Goal: find among 15 crystals that contain boron a crystal whose longitudinal speed of sound is 3.4 km/s, within 0.4 km/s. Each candidate was calculated separately with PET-MAD-S 1.6+D3(BJ) in UPET. Each candidate's mean nearest-neighbour distance had been calculated earlier. These values are given below.

```
candidate,structure,mean nearest-neighbour distance (Å)
Al2B3As2P3,Cm,2.08
Rb4B4Se5S7,P1,2.25
Al3GaB2N6,P1,1.69
B6Sb,R-3m,1.80
Rb2B2SeS5,P2_1,2.22
Al2B3As4P,Cm,2.12
Al2GaB3P6,Cm,2.07
InBPN,P3m1,1.81
Al2GaBN4,I-42m,1.72
BN,wurtzite,1.56
AlGaB2N4,Amm2,1.69
Al2B3As5,Cm,2.15
GaBPN,P3m1,1.77
B2PN,P-4m2,1.74
Al4BSb5,Imm2,2.51
```

We used a trend from earlier results for crystals that contain boron: those with a larger mean nearest-neighbour distance mostly have a lower longitudinal speed of sound. For B6Sb, the first candidate, the result was 9.2 km/s. Too high. The next candidate, Rb4B4Se5S7, had a larger mean nearest-neighbour distance of 2.25 Å and came out at 3.2 km/s. The result was within the tolerance, and the search ended with this crystal.